Which of 12 crystals of space group P4/mmm has a transverse speed of sound of 2.77 km/s, within 0.10 km/s? The transverse speed of sound is calculated for one candidate at a time with PBEsol in the unnamed code. Listed below is the mean nearest-neighbour distance for each candidate, as found in earlier calculations.

\begin{tabular}{lr}
\hline
candidate & mean nearest-neighbour distance (Å) \\
\hline
TaAl2Cu & 2.72 \\
NaLaSn2O6 & 2.17 \\
ZrVC2 & 2.19 \\
Y3Zn2Cu & 3.00 \\
Ti2CN & 2.12 \\
Y3Zn2Ag & 3.05 \\
RhMo & 2.71 \\
Y3Zn2Au & 3.04 \\
BaSrTa2O6 & 2.18 \\
Ta2Al5Pt & 2.73 \\
Y3Zn2Pd & 3.01 \\
LaNdS2 & 2.87 \\
\hline
\end{tabular}

Since earlier results for crystals of space group P4/mmm show a lower transverse speed of sound mostly where the mean nearest-neighbour distance is larger, the candidates are chosen with this in mind.

A first calculation, for BaSrTa2O6, yields a transverse speed of sound of 3.28 km/s.

For ZrVC2, chosen for its larger mean nearest-neighbour distance of 2.19 Å after a result that was too high, the calculation gives 5.36 km/s.

Contrary to the rule of thumb, the result for ZrVC2 is further from the target. The mean nearest-neighbour distance alone does not settle the matter, and the search proceeds. The next candidate, Y3Zn2Cu, has a larger mean nearest-neighbour distance (3.00 Å), as the last result was too high. It gives 2.39 km/s.

According to a straight line through the last two results, the target corresponds to a mean nearest-neighbour distance near 2.90 Å. LaNdS2, whose mean nearest-neighbour distance of 2.87 Å is closest among those left, yields 2.71 km/s.

This is the crystal that was looked for, and the search ends here.